Using VASP and PBE0, the minimum direct gap of 8 crystals of space group P3m1 that contain selenium is calculated one candidate at a time until a value of 2.233 eV within 0.050 eV is found. The calculations were performed on structures relaxed in advance with PBEsol.

Values of mean atomic mass, already known, are tabulated for the candidates below.

| candidate | mean atomic mass (u) |
|---|---|
| Hg4TeSeS2 | 134.13 |
| Zn4TeSeS2 | 66.53 |
| Cd4TeSeS2 | 90.04 |
| Cd3HgTe2SeS | 113.01 |
| Cd2PbSeS2 | 95.85 |
| ZnCdSeS | 72.21 |
| Zn2CdTeSe2 | 88.12 |
| Cd6Te3Se2S | 103.94 |

Among crystals of space group P3m1 that contain selenium, a higher mean atomic mass has mostly gone with a smaller minimum direct gap in earlier results. The choice of candidate is guided by this.

The minimum direct gap of Cd6Te3Se2S, taken first, comes out as 1.717 eV.

A lower mean atomic mass is sought because the last value is too low. The candidate Zn2CdTeSe2 (88.12 u) is taken and gives 2.238 eV.

This crystal is therefore the one sought, and the search ends after two runs.